**Finding the biaxial strain in the (001) plane that gives CsTlCl3 (Fm-3m) a target band gap**

This workflow searches for the biaxial strain in the (001) plane that brings the band gap of CsTlCl3 (Fm-3m) to 1.551 eV (tolerance 0.020 eV). Each run is a GLLB-SC calculation in GPAW. Structural relaxation was carried out separately, using r2SCAN, before the properties were calculated. The workflow supports runs at the following settings only: -3, -2, -1 and 0 %.

The first run, at -3 %, gives 1.207 eV. With the first run at the limit of the range giving too low a value, the remaining settings all lie on one side of it. Of these, -1 % is taken next. The result is 1.545 eV. The result is close enough to 1.551 eV, and the search stops here after two runs.